Which of 12 crystals that contain tantalum comes to an elastic constant C13 of 194.5 GPa, within 6.0 GPa, was determined through successive SevenNet-0 calculations in SevenNet 0.13.0, one candidate per run. The candidates and their formation energy, as known from earlier calculations, are set out below.

```
candidate,structure,formation energy (eV/atom)
TiTaCo3Ru3,P-4m2,-0.220
Na2TaNbSe6,R3,-0.729
Ta2Ru9W,P4/mmm,-0.167
TiTaSiC,R3m,-0.767
HfTaC,R3m,-0.682
Ta5C6,P6_3/mcm,-0.283
YTaSi2O8,I-4,-2.922
Ti2Ta2NbNi5,P4/mmm,-0.220
BaTaSbO6,P312,-2.482
HfTaIn2Si2,P-3m1,0.161
LiTaO3,R3c,-2.748
Ta2NbVC2,P3m1,-0.535
```

Earlier results for crystals that contain tantalum show that those with a higher formation energy mostly have a higher elastic constant C13, and this trend guided the choice. The initial candidate, HfTaC, has a calculated elastic constant C13 of 154.5 GPa. As the value is below the target, Ta2Ru9W is chosen next for its higher formation energy of -0.167 eV/atom, and it gives 264.1 GPa. Drawing a straight line through the last two points suggests a formation energy of roughly -0.494 eV/atom, and Ta2NbVC2, at -0.535 eV/atom, is the closest candidate left. Its value is 148.6 GPa. The straight line connecting the two most recent results reaches the target at a formation energy of about -0.389 eV/atom, so Ta5C6, with -0.283 eV/atom, is calculated next. It gives 192.4 GPa. Its result meets the target of 194.5 GPa within the tolerance, which identifies it as the crystal sought.